### Searching films with (100) faces for a target ionisation energy

We screen 11 films with (100) faces for an ionisation energy of 3.492 eV, with a tolerance of 0.100 eV. Each calculation uses PBEsol in the unnamed plane-wave code and treats a single candidate.

Earlier calculations give the mean nearest-neighbour distance of each candidate, as listed below.

| candidate | crystal structure | film | mean nearest-neighbour distance (Å) |
|---|---|---|---|
| Ag2HgSiTe4(100) | I-42m | 12.6 Å | 2.595 |
| KAgTe(100) | P4/nmm | 9.4 Å | 2.942 |
| TiGeO4(100) | Cmmm | 12.8 Å | 1.851 |
| Ag2GeTeS2(100) | Imm2 | 6.2 Å | 2.346 |
| CsAg3S2(100) | C2/m | 21.9 Å | 2.620 |
| LiMgAs(100) | P4/nmm | 7.9 Å | 2.521 |
| SrHfO3(100) | Pnma | 5.8 Å | 2.070 |
| AlGa2In3P6(100) | C2 | 12.0 Å | 2.395 |
| HfSiO4(100) | Pmn2_1 | 4.5 Å | 1.735 |
| GaAg2BS4(100) | I-4 | 13.7 Å | 2.110 |
| ZrO2(100) | P4_2/nmc | 9.0 Å | 2.053 |

Earlier results for films with (100) faces show that a larger mean nearest-neighbour distance mostly goes with a lower ionisation energy. This trend guides the choice of candidates.

We start with GaAg2BS4(100), which gives 5.714 eV. The value lies above the target, so we move to a larger mean nearest-neighbour distance. CsAg3S2(100) has 2.620 Å and gives 4.018 eV. This exceeds the target. The next candidate has a larger mean nearest-neighbour distance. We choose KAgTe(100), with 2.942 Å, which yields 3.543 eV. It matches 3.492 eV within the tolerance. The search ends after three runs.